### Searching crystals of space group P4/mmm for a target effective hole mass

The question here is which of 8 crystals of space group P4/mmm has an effective hole mass of 0.8 mₑ, within 0.1 mₑ. We calculate the effective hole mass for one candidate at a time, using r2SCAN+D3(BJ) in VASP. The candidates and their band gap, as known from earlier calculations, are these:

| candidate | band gap (eV) |
|---|---|
| K2SrH2Br2 | 3.40 |
| Cs2CdCl2F2 | 4.07 |
| Na2CdCl2F2 | 3.79 |
| K2ZnH2Br2 | 1.24 |
| K2CdCl2F2 | 4.11 |
| Rb2CdCl2F2 | 4.08 |
| RbN3 | 4.24 |
| K2CdBr2F2 | 3.60 |

In crystals of space group P4/mmm, as earlier results show, the effective hole mass is mostly larger when the band gap is larger. This served as our guide in the search.

We start with K2CdBr2F2, which gives 1.0 mₑ. Too high, so we move to a smaller band gap. The candidate K2SrH2Br2 has 3.40 eV and gives 1.2 mₑ. Against expectation, K2SrH2Br2 took us further from the target. The band gap is clearly not the only factor, so we keep searching. To bring the value down, we take K2ZnH2Br2, which has a smaller band gap (1.24 eV). This gives 0.7 mₑ. That matches the target of 0.8 mₑ, and the search stops after three runs.